### Searching crystals that contain oxygen for a chosen minimum direct gap

The target is a minimum direct gap of 4.129 eV, with a tolerance of 0.200 eV. There are 12 crystals that contain oxygen to choose from. We calculate them one at a time, with LDA in CP2K. The crystal structures were relaxed before these calculations. This was done with another method, PBEsol. We already know the mean atomic mass of each candidate. They are shown in the table below.

| candidate | structure | mean atomic mass (u) |
|---|---|---|
| NaH2ClO | Cmcm | 15.29 |
| MgTiGeO5 | Amm2 | 28.10 |
| Ge3N2O3 | Cmc2_1 | 36.74 |
| MgVBiO5 | P2_1/c | 45.53 |
| Sc3AlO6 | R32 | 25.78 |
| MgZnAl4O8 | F-43m | 23.26 |
| SnSiO4 | C222_1 | 35.13 |
| Cd4SiGeO8 | P3m1 | 48.45 |
| ZrO2 | P4_2/nmc | 41.07 |
| InAsO4 | P3_121 | 42.29 |
| Zn6CdO7 | Imm2 | 44.05 |
| CaCO3 | R-3c | 20.02 |

Earlier work on crystals that contain oxygen gives us a hint. If the mean atomic mass is higher, the minimum direct gap is mostly smaller. We follow this hint when choosing. First we calculate MgVBiO5. The result is 3.030 eV. The target is higher than this. We move to a crystal with a lower mean atomic mass. That is Ge3N2O3, at 36.74 u. The result is 1.230 eV. With Ge3N2O3, we got further from the target. The rule of thumb did not work here. Other things besides the mean atomic mass matter. The search goes on. Since the value is too low, the search turns to a lower mean atomic mass, choosing CaCO3 (20.02 u). It gives 5.058 eV. By a straight line through the last two points, the target lies near 24.08 u in mean atomic mass. MgZnAl4O8 (23.26 u) is nearest and gives 4.387 eV. A straight line through the last two results puts the target at a mean atomic mass of about 24.51 u. Of the remaining candidates, Sc3AlO6 comes nearest (25.78 u), and it gives 4.175 eV. This crystal fits. The search is over.